Among 13 crystals of space group Pmmm that contain silver, which reaches a transverse speed of sound of 2.375 km/s to within 0.040 km/s? UPET calculations with PET-OMat-S, one candidate at a time, will tell. The volume per atom of each candidate is known from earlier calculations:

```
candidate	volume per atom (Å³)
TiAlCoAg	14.76
CoCuAgSn	15.28
Co3Ag	12.73
AlNiAgPt	14.33
Fe2CoAg	13.27
Mn2Al4NiAg	13.68
InCuAgPt	16.53
NiAg2Pd	15.34
Al4NiCu2Ag	13.76
AlAgPtRh	15.17
CuAgAuSn	17.87
CuAgPdSn	16.69
CoCuAgPt	14.20
```

In earlier results for crystals of space group Pmmm that contain silver, volumes per atom and transverse speeds of sound mostly move in opposite directions: a larger volume per atom, a lower transverse speed of sound. The selection follows this trend.

We start with InCuAgPt and obtain 1.691 km/s. Since that is too low, AlNiAgPt, with a smaller volume per atom of 14.33 Å³, is next. Result: 2.343 km/s. It meets the target 2.375 km/s, and the search ends with this crystal.